Biaxial strain in the (0001) plane as a handle on the minimum direct gap of BaSr2Cl6 (P-6)

Here's the question: at which biaxial strain in the (0001) plane does the minimum direct gap of BaSr2Cl6 (P-6) reach 4.983 eV, to within 0.030 eV? We answer it with BLYP calculations in SIESTA. For the structures, we used ones already relaxed with r2SCAN, a separate method from the one used here. The runs available to us cover -4.5, -3, -1.5 and 0 %, and nothing in between.

The first run, at 0 %, gives 4.750 eV.
Look at where we started: an end of the range, and the value was already too low. Only one direction is left, so we go to -1.5 %, which gives 4.899 eV.
A linear estimate from the last two runs points to about -2.3 %. Taking the nearest available setting, -3 %, we get 5.035 eV.
Neither -3 % nor -1.5 % gets within the tolerance, even though 4.983 eV lies between their results and they are neighbouring settings. So no setting fits. -3 % is the nearer one at 5.035 eV, and a straight-line estimate gives about -2.4 %.

Putting it all together, this table has each run in sequence, first to last.

| strain (%) | minimum direct gap (eV) |
|---|---|
| 0 | 4.750 |
| -1.5 | 4.899 |
| -3 | 5.035 |